For Hf3Nb5C2N6 (Amm2), the biaxial strain in the (001) plane giving a density of 10.4 g/cm³ (within 0.1 g/cm³) is determined by r2SCAN calculations in VASP 6.6.1. Calculations are available only at -1, 0, +1 and +2 %.

Starting at 0 %, the result is 10.2 g/cm³. The current value is too low, and stretching a crystal usually lowers its density. The search therefore moves to -1 %, which yields 10.4 g/cm³. This satisfies the target within tolerance, and the search ends.